Which of 9 crystals of space group R3m has a transverse speed of sound of 4.4 km/s, within 0.1 km/s? The transverse speed of sound is calculated for one candidate at a time, with PBE in the unnamed code. Earlier calculations give the volume per atom for each candidate, as shown below.

```
candidate   volume per atom (Å³)
GaAlSb2                    30.08
KNbO3                      13.42
Al2SbAs                    26.75
Mg4Si3SnN8                 11.85
ZnCdO2                     14.47
Sn4Te3S5                   28.46
GaAlAs2                    23.61
YSc2InN4                   12.67
GaAlP2                     20.89
```

Among crystals of space group R3m, a larger volume per atom has mostly been found together with a lower transverse speed of sound in earlier results. The search makes use of this.

For GaAlSb2, taken first, the result is 2.5 km/s. The value is below the target, which points to a smaller volume per atom. Accordingly, ZnCdO2 (volume per atom 14.47 Å³) is calculated and gives 2.1 km/s. For ZnCdO2, the value moved away from the target, contrary to the rule of thumb. Evidently the volume per atom does not decide the outcome alone, and the search goes on. Since the value lies below the target, Mg4Si3SnN8 follows, with its smaller volume per atom of 11.85 Å³. It yields 4.4 km/s. This crystal is therefore the one that was sought, and the search ends here.